**Volume per atom of Na5InS4 (P2_1/m) as a function of biaxial strain in the (010) plane**

Goal: find the biaxial strain in the (010) plane at which Na5InS4 (P2_1/m) has a volume per atom of 22.88 Å³, within 0.03 Å³. We use PBEsol calculations in VASP. The data set covers -0.75, 0, +0.75 and +1.5 % and no other settings.

We start at +0.75 %. This gives 23.09 Å³.

Because stretching a crystal usually gives it more volume, a value that is too high calls for a move to 0 %. The run with 0 % gives 22.89 Å³.

This is within the tolerance. The search ends here.